We want to find the biaxial strain in the (11-20) plane that brings the mean nearest-neighbour distance of Nb2Co7WMo3 (R3m) to 2.479 Å, give or take 0.001 Å, using PBEsol in the unnamed code. Runs can be done at -0.75, 0, +0.75 and +1.5 %, but not at any setting in between or beyond.

Our starting point is 0 %, which gives 2.466 Å. Physics helps here: stretching a crystal usually moves its atoms apart. As the current value is too low, we move to +1.5 %. The result is 2.479 Å. The run at +1.5 % gives 2.479 Å, which meets the target, so we stop after two runs.